Finding a crystal with a chosen minimum direct gap among crystals of three elements

Which of 11 crystals of three elements has a minimum direct gap of 0.814 eV, within 0.090 eV? We calculate the minimum direct gap for one candidate at a time, using SCAN in GPAW 26.7.0. A different method, PBEsol, was used to relax the structures first.

We start from what is known. The following table lists the mean atomic mass of each candidate.

```
candidate         structure  mean atomic mass (u)
Zn2CdS3               I-4m2                 56.56
AlGa2As3                 Cm                 65.20
AlGa5P6                  Cm                 46.79
GaIn2P3               I-4m2                 65.38
PbTiO3     cubic perovskite                 60.61
HfSn2O6              I4/mmm                 56.88
Li8ZrO6                 R-3                 16.18
YTaO4                 P-4m2                 55.64
NaSnAs               P6_3mc                 72.21
Ca2HN                  R-3m                 23.79
Zn2TeSe               P-4m2                 84.33
```

Among crystals of three elements, a higher mean atomic mass has mostly gone with a smaller minimum direct gap in earlier results. This helps us decide which candidate to try.

We start the search with Zn2CdS3 and obtain 2.111 eV. Too high. To bring the value down, we move to a higher mean atomic mass. The next candidate is NaSnAs with 72.21 u, and it gives 0.820 eV. We are now within the tolerance, so this is the crystal the search was meant to find.